For PbZrO3 (Amm2), the aim is a transverse strain of −0.46 %, within 0.05 %. The strain along [010] under uniaxial stress is varied, and each setting is calculated with PET-OMat-S in UPET. Calculations are available only at -1.5, -0.75, +0.75 and +1.5 %.

A first run at +0.75 % gives −0.24 %.

Because a crystal that is stretched in one direction usually shrinks across it, the search can respond to a value that is too high in a definite way. It continues with +1.5 %. That run gives −0.47 %. This lies within the tolerance of the target, and the search ends.